We seek, among 8 point defects in crystals that contain nitrogen, a crystal with a maximum gap near the Fermi level of 0.70 eV. A deviation of 0.08 eV is accepted. Each candidate is calculated separately with PBEsol, using VASP 6.6.1. Each candidate's distance to the site's neighbours is available from earlier calculations. These values appear in the table that follows.

| candidate | crystal structure | defect | mean distance to neighbours (Å) |
|---|---|---|---|
| SiGeN2O | Cm | F-doped, cell of 30 atoms | 1.823 |
| ScInN2 | R-3m | 6.25% C | 2.322 |
| ScAl2N3 | Cm | 8.33% C | 2.029 |
| Sc5GaN6 | C2/m | Zr-doped, cell of 36 atoms | 2.213 |
| LiSiNO | Pca2_1 | Mn-doped, cell of 32 atoms | 2.092 |
| Al2Ga3InN6 | Pm | Pb-doped, cell of 24 atoms | 2.217 |
| BN | Cmc2_1 | Si-doped, +1.6% biaxial strain in the (11-20) plane, cell of 32 atoms | 1.841 |
| YScInN3 | I4mm | 16.7% O | 2.358 |

For point defects in crystals that contain nitrogen, earlier results indicate that the distance to the site's neighbours and the maximum gap near the Fermi level tend to move in opposite directions. This informs which candidate to try. The starting candidate is ScAl2N3 with 8.33% C. The value obtained is 2.38 eV. Too high. We move to a larger distance to the site's neighbours and select ScInN2 with 6.25% C, with 2.322 Å. There the value is 0.60 eV. This is too low. The next candidate should have a smaller distance to the site's neighbours. We take Pb-doped Al2Ga3InN6, with a distance to the site's neighbours of 2.217 Å. It gives 0.74 eV. The search is complete after three runs. This is the crystal sought.